### Tuning the density of states near the Fermi level of NiSb (NiAs type) through the biaxial strain in the (0001) plane

For NiSb (NiAs type), the biaxial strain in the (0001) plane is varied until the density of states near the Fermi level reaches 0.580 states/eV per atom within 0.005 states/eV per atom, with each run calculated by PBE in VASP. At settings other than -1.5, -0.75, 0, +0.75 and +1.5 %, no runs could be done.

We start at +1.5 %, which gives 0.617 states/eV per atom. With the first run at the limit of the range and its value too high, only the settings on the far side were left to try. 0 % came next and gave 0.563 states/eV per atom.

A linear estimate based on the last two runs points to about +0.47 %. We therefore run at +0.75 %, the closest available setting, and obtain 0.590 states/eV per atom. The target of 0.580 states/eV per atom lies between the results for 0 % and +0.75 %, which are neighbours among the available settings. Neither result is within the tolerance, so the search found no matching setting. The nearest is +0.75 % at 0.590 states/eV per atom, and linear interpolation puts the target at about +0.47 %.